This part of the report searches 13 crystals that contain lutetium for one with an elastic constant C44 of 42 GPa, within 2 GPa, and the elastic constant C44 of each candidate is calculated in turn with SevenNet-0 in SevenNet 0.13.0.

The table below gives the formation energy for each candidate, taken from earlier calculations.

\begin{tabular}{lrr}
\hline
candidate & structure & formation energy (eV/atom) \\
\hline
LaLuYAlO6 & R3 & -3.326 \\
LuGa2Ni2C & I4/mmm & -0.194 \\
Lu2Zr2O7 & Fd-3m & -3.432 \\
LuScPCl & R3m & -1.547 \\
Lu3PbS4 & Pm-3m & -1.415 \\
Lu2ScAlO6 & R3 & -3.468 \\
LiLuRhSb & F-43m & -0.793 \\
La2LuYO6 & P3m1 & -3.481 \\
Lu2Hf2O7 & Fd-3m & -3.587 \\
Lu2YAlO6 & R-3 & -3.380 \\
LaLuRh6B4 & P6/mmm & -0.713 \\
LuScAlInO6 & R3 & -2.867 \\
LaLu2AlO6 & R3 & -3.360 \\
\hline
\end{tabular}

Previous results for crystals that contain lutetium reveal a tendency for a higher formation energy to accompany a lower elastic constant C44, and the candidates were chosen with this in mind.

Starting with Lu2YAlO6, the elastic constant C44 comes out as 50 GPa. Because the last result is too high, LuScAlInO6 was taken next, as its formation energy of -2.867 eV/atom is higher, and the calculation gives 42 GPa. As this falls within the allowed deviation from 42 GPa, this crystal is the one that was sought, and the search stopped here.